# Adjusting pressure to reach a target density in LuNbO4 (P-4m2)

Target for this series: a density of 9.03 g/cm³ for LuNbO4 (P-4m2), within 0.04 g/cm³, by adjusting the pressure. Calculations are done with PBE in Quantum ESPRESSO 7.5. Only the settings 0, 5, 10, 15 and 20 GPa were available for the calculations.

At 0 GPa, the result was 8.18 g/cm³.

Since the value so far is too low and pressure raises the density, the search continued with 10 GPa. This run gave 8.64 g/cm³.

The last two results, joined by a straight line, indicate roughly 18.5 GPa. At 20 GPa, the closest setting, the result was 9.01 g/cm³.

The result agrees with the target of 9.03 g/cm³ within the tolerance, so no further runs are needed. The search took three runs.